**Finding the share of As replaced by P that gives Ca3AsN (Pnma) a prescribed lattice parameter c**

The lattice parameter c of Ca3AsN (Pnma) is to be brought to 6.5572 Å, with a tolerance of 0.0050 Å, by varying the share of As replaced by P. All values are obtained from PBEsol calculations in Quantum ESPRESSO. The settings at which a calculation may be performed are restricted to 0, 25, 50, 75 and 100 %.

A first run is made at 75 %, and a value of 6.5798 Å is obtained.

The value exceeds the target, but one run does not show which way to go. A further run at 25 % is made, and 6.6251 Å is obtained.

A straight line through the last two runs reaches the target at about 100 %. The nearest available setting is 100 %, which gives 6.5538 Å.

The result agrees with the target within the tolerance, so the search is stopped after three runs.

A summary of all runs is given in the following table, arranged in the order in which they were made.

| share replaced (%) | c (Å) |
|---|---|
| 75 | 6.5798 |
| 25 | 6.6251 |
| 100 | 6.5538 |